The task is to find, among 11 crystals that contain zirconium, a crystal with a maximum zone-centre phonon frequency without LO shift of 228.62 cm⁻¹ give or take 10.00 cm⁻¹. We work through the candidates one by one, using r2SCAN in the unnamed plane-wave code. The mean atomic mass of the candidates is already available and is listed here.

| candidate | mean atomic mass (u) |
|---|---|
| Zr2HfNbN4 (I-4m2) | 63.7 |
| ZrVC2 (P4/mmm) | 41.5 |
| ZrHfGe2O8 (Pmmm) | 45.2 |
| ZrVN (P4/nmm) | 52.1 |
| ZrTaCN (P3m1) | 74.5 |
| Zr3HfO8 (P-42m) | 48.3 |
| BaZrAl2O6 (R32) | 37.9 |
| ZrCdO3 (R3c) | 50.3 |
| ZrSe (WC type) | 85.1 |
| ZrHfTi2N4 (P4mm) | 52.7 |
| ZrTiPb2O6 (Amm2) | 64.9 |

We can use what earlier results tell us about crystals that contain zirconium. In these, the ones with a higher mean atomic mass mostly have a lower maximum zone-centre phonon frequency without LO shift, and this steers the search.

1. First up is Zr2HfNbN4. Its maximum zone-centre phonon frequency without LO shift is 523.62 cm⁻¹.
2. We are too high, which points to a crystal with a higher mean atomic mass. With 85.1 u, ZrSe fits, and it gives 234.99 cm⁻¹.

So this crystal is the one we were searching for, and we can stop here.